Screening of crystals of three elements for a chosen value of the effective electron mass

The aim is to find, among 13 crystals of three elements, one with an effective electron mass of 0.224 mₑ to within 0.040 mₑ. I compute the effective electron mass for one candidate at a time using PBEsol in GPAW. Before these calculations, I relaxed the crystal structures with a different method, PBE.

Earlier calculations give the band gap for each candidate, as summarised below.

```
candidate,structure,band gap (eV)
Si3Ge3N8,P-6,3.0
ZnGa2O4,spinel,2.2
HfTiO4,P2_1/m,3.1
MgCd3Te4,Amm2,0.8
HgSO4,Pmn2_1,1.2
Lu3GaO6,Cm,2.6
Si2N2O,Cmc2_1,4.8
SnPbO3,C2/m,1.2
HfGeO4,P-4m2,0.9
Ti3CO8,P3m1,2.5
SiSnC2,P-4m2,1.0
LuYO3,R3c,4.2
TeSeO6,P2_1/c,0.8
```

I guide the selection by a trend seen in earlier results for crystals of three elements: a larger band gap mostly comes with a larger effective electron mass.

The first candidate is Lu3GaO6, for which I obtain 0.383 mₑ. With the result above the target, I move to Ti3CO8, whose band gap of 2.5 eV is smaller. The calculation gives 1.180 mₑ. The result for Ti3CO8 moved away from the target, against the rule of thumb, so the band gap is not all that matters. Since the value is too high, the next candidate should have a smaller band gap. I take MgCd3Te4 (0.8 eV), which yields 0.075 mₑ. Drawing a straight line through the two most recent results, I place the target at a band gap of about 1.0 eV. Among those left, SiSnC2 (1.0 eV) lies nearest and gives 0.290 mₑ. Too high. A crystal with a smaller band gap comes next, namely HfGeO4 at 0.9 eV, which gives 0.233 mₑ. I therefore take this crystal as the one I was looking for, since its result meets the target within the tolerance. In total I made five runs.